A search for a target volume per atom of BaSrTi2O6 (Fm-3m) by adjusting the biaxial strain in the (001) plane

For BaSrTi2O6 (Fm-3m), the biaxial strain in the (001) plane is varied until the volume per atom reaches 12.094 Å³ within 0.020 Å³, with each run calculated by PBEsol in Quantum ESPRESSO 7.5. The choice is limited to -0.75, 0, +0.75 and +1.5 %, because runs were possible only at these settings.

We start at 0 %, which gives 12.213 Å³.
Up to this point the value was too high. It is known that stretching a crystal usually gives it more volume, so the search moved to -0.75 % and obtained 12.091 Å³.
The run at -0.75 % gives 12.091 Å³, which meets the target of 12.094 Å³. In total, two runs were needed.
If the runs are interpolated, the setting for exactly 12.094 Å³ is about -0.732 %.